### Target volume per atom of Al4CoNi3 (P4/mmm): scan over pressure

The task was to find the pressure at which the volume per atom of Al4CoNi3 (P4/mmm) reached 11.43 Å³, within 0.02 Å³. This was answered with calculations using PBEsol in VASP. Runs could be carried out only at 0, 1.5, 3 and 6 GPa.

The first run, at 0 GPa, gave 11.61 Å³. The next setting followed from physics: pressure lowers the volume per atom. As the value was too high, we ran 3 GPa, which gave 11.42 Å³. This was close enough to the target, and we stopped the search at that point. An interpolation between the runs gave about 2.84 GPa as the setting for exactly 11.43 Å³.